A search of crystals that contain lithium for a given minimum direct gap

Calculations with HSE06@PBE in GPAW are used to search 14 crystals that contain lithium for one with a minimum direct gap of 3.93 eV, within 0.20 eV. Only one candidate is calculated at a time. Before the values were computed, the structures were relaxed with PBEsol. The following table gives the known mean atomic mass of every candidate.

| candidate | mean atomic mass (u) |
|---|---|
| NaLiB2Cl8 (Amm2) | 27.9 |
| LiInSe2 (I-42d) | 69.9 |
| Li7BiO6 (R3) | 25.3 |
| Li3TlH8N4 (I-4) | 18.1 |
| KLiNb2O6 (R32) | 32.8 |
| Li2PNO2 (Cmc2_1) | 15.1 |
| LiMgN (Pnma) | 15.1 |
| RbLiNb2O6 (R32) | 37.4 |
| LiZnAs (half-Heusler) | 49.1 |
| Li3AgH8N4 (I-4) | 12.0 |
| BaLiGaP2 (I-4m2) | 55.2 |
| Li6AsClO5 (F-43m) | 17.8 |
| CsLiNb2O6 (R32) | 42.2 |
| Li16Ta2N8O (R-3) | 22.3 |

Earlier results for crystals that contain lithium show a tendency for a higher mean atomic mass to go with a smaller minimum direct gap, and this tendency guides the search. CsLiNb2O6 is calculated first. The result is 3.39 eV. This is too low, so a crystal with a lower mean atomic mass is taken next: RbLiNb2O6, whose mean atomic mass is 37.4 u. It gives 3.63 eV. From a linear estimate based on the last two results, the target should be met at a mean atomic mass near 31.4 u. The closest candidate left is KLiNb2O6, with 32.8 u, for which 3.82 eV is obtained. This result is within the tolerance of the target, so the search among the crystals is complete.